The search described here concerns the strain along [010] under uniaxial stress at which the volume per atom of YSc4In2N7 (Cm) attains 12.122 Å³, allowing a deviation of 0.010 Å³. It relies on calculations with PBEsol, run in VASP 6.6.1. For this purpose, computations are limited to the values 0, +1.2, +2.4 and +3.6 %.

An initial calculation at 0 % yields 12.043 Å³. The result so far is too low. The relation that stretching a crystal usually gives it more volume determines the side on which the search continues, and the calculation at +2.4 % yields 12.211 Å³. A linear estimate based on the last two results places the target near +1.1 %. The run is therefore made at +1.2 %, the closest available setting, and yields 12.126 Å³. With this result the target of 12.122 Å³ is met within the tolerance, and the search is complete.